# Matching a target ionisation energy within a set of films with (100) faces that contain phosphorus

This search examines 10 films with (100) faces that contain phosphorus for an ionisation energy of 5.220 eV, with a tolerance of 0.040 eV. Each candidate is calculated individually with PBEsol, using VASP. Values of the mean nearest-neighbour distance from earlier calculations are listed below for all candidates.

| candidate | crystal structure | film | mean nearest-neighbour distance (Å) |
|---|---|---|---|
| AlGa4P5(100) | I-4m2 | 5.8 Å | 2.337 |
| Al4GaP5(100) | I-4 | 4.3 Å | 2.302 |
| Al3Sb2P(100) | Imm2 | 4.2 Å | 2.418 |
| In3SbP2(100) | I-4m2 | 10.8 Å | 2.585 |
| In2PBr(100) | Pmn2_1 | 8.3 Å | 2.608 |
| ScAlAsP(100) | Pmn2_1 | 6.1 Å | 2.411 |
| In3AsPN(100) | Imm2 | 4.0 Å | 2.305 |
| NaZnP(100) | P4/nmm | 10.0 Å | 2.584 |
| AlInP2(100) | Pmn2_1 | 8.0 Å | 2.379 |
| Ga3AsP2(100) | I-4m2 | 7.8 Å | 2.351 |

The choice of candidates is guided by earlier results for films with (100) faces that contain phosphorus, in which a larger mean nearest-neighbour distance mostly accompanies a lower ionisation energy.

Starting with NaZnP(100), one obtains an ionisation energy of 3.803 eV. This is too low, so a crystal with a smaller mean nearest-neighbour distance is taken next. The choice is Al4GaP5(100), with a mean nearest-neighbour distance of 2.302 Å, and it gives 5.783 eV. According to a linear estimate based on the last two results, the target corresponds to a mean nearest-neighbour distance of about 2.382 Å. AlInP2(100), at 2.379 Å, is the closest candidate remaining and gives 5.673 eV. As the result exceeds the target, the next candidate should have a larger mean nearest-neighbour distance. Al3Sb2P(100), at 2.418 Å, is chosen and yields 5.402 eV. The screening stops here without a result. Taken together, the computed values and the selection rule indicate a mean nearest-neighbour distance between 2.418 Å and 2.584 Å for the wanted crystal, and none of the candidates still untried lies in that range. The value closest to the target of 5.220 eV was 5.402 eV, obtained for Al3Sb2P(100).